## Tuning the volume per atom of GaN (wurtzite) by biaxial strain in the (10-10) plane

Target: a volume per atom of 12.128 Å³ for GaN (wurtzite), within 0.030 Å³. Setting varied: biaxial strain in the (10-10) plane. Method: PET-OMat-S in UPET. The data set covers -2, -1, 0, +1 and +2 % and no other settings.

First run: at 0 %, 11.754 Å³.

So far the result is too low. We know that stretching a crystal usually gives it more volume. This points to +1 %, which gives 11.931 Å³.

A straight line through the last two runs reaches the target at about +2.1 %. The nearest available setting is +2 %. It gives 12.107 Å³.

This is within the tolerance. The search ends here.